Which pressure gives CoSi2 (fluorite) a Fermi velocity of 7.40 ×10⁵ m/s within 0.01 ×10⁵ m/s? Runs with PBE in CP2K answer this. Calculations can be run at 0, 1.5, 3 and 4.5 GPa and at no other settings.

The first run, at 0 GPa, gives 7.29 ×10⁵ m/s.

3 GPa is tried next, as the first run, made at the outermost setting, came out too low and left settings on one side only. Result: 7.40 ×10⁵ m/s.

That matches 7.40 ×10⁵ m/s within tolerance, and the search stops here, after two runs.